Which of 11 crystals that contain germanium has a minimum direct gap of 0.568 eV within 0.100 eV? The minimum direct gap is calculated with PBE in Elk, one candidate at a time. All crystal structures were relaxed beforehand with PBEsol.

Known values of mean atomic mass for the candidates are given below.

```
candidate,structure,mean atomic mass (u)
TiGeO3,cubic perovskite,33.70
GeS,R3m,52.34
SiGeO4,Cmmm,27.45
Si2GeC3,I-4m2,27.47
ZrGeO3,cubic perovskite,42.37
Ge2SnS3,P3m1,60.02
Si2GeC,I-42d,35.20
GeSnO3,cubic perovskite,47.87
Si7Ge,I-42m,33.65
HfTiGe2O6,Fm-3m,46.76
GeC,wurtzite,42.32
```

The choice uses the trend found earlier for crystals that contain germanium: a higher mean atomic mass mostly comes with a smaller minimum direct gap.

We start with GeC, whose minimum direct gap comes out as 2.962 eV. Being too high, the result calls for a higher mean atomic mass. GeS, with 52.34 u, gives 0.306 eV. A linear estimate from the last two results places the target at a mean atomic mass of about 51.35 u. The closest remaining candidate is GeSnO3, at 47.87 u, which gives 2.455 eV. The search stopped without a match. A mean atomic mass between 47.87 u and 52.34 u would be expected from the results and the guiding rule, but no candidate left to try falls in that range. The value closest to it was 0.306 eV, obtained for GeS.